The question here is which of 10 crystals of three elements has a formation energy of -0.54 eV/atom, within 0.10 eV/atom. The formation energy is calculated for one candidate at a time with PBE+U in VASP 6.6.1.

For all candidates, the known mean atomic mass is given in the following table.

```
candidate	structure	mean atomic mass (u)
EuIn4Pt4	P6_3/mmc	155
Gd4Ni13C4	Cmmm	69
LiVF6	P2_1/c	21
LaMnF7	P2_1	36
EuGa2In	I4_1/amd	102
Gd2Cd11Au	Pmc2_1	125
TlCo2F6	P1	48
Gd2Ga2Ni3	Pmma	90
K6Mn2O7	P2_1/c	30
Mn4CdO8	R-3m	35
```

For crystals of three elements, earlier results indicate that a higher mean atomic mass usually comes with a higher formation energy. The search uses this as a guide.

The first candidate is EuGa2In, with a formation energy of -0.38 eV/atom.

Since the value is too high, a crystal with a lower mean atomic mass is chosen next. This is Gd2Ga2Ni3, with 90 u, and it gives -0.51 eV/atom.

The tolerance is satisfied, which identifies this crystal as the one the search was looking for.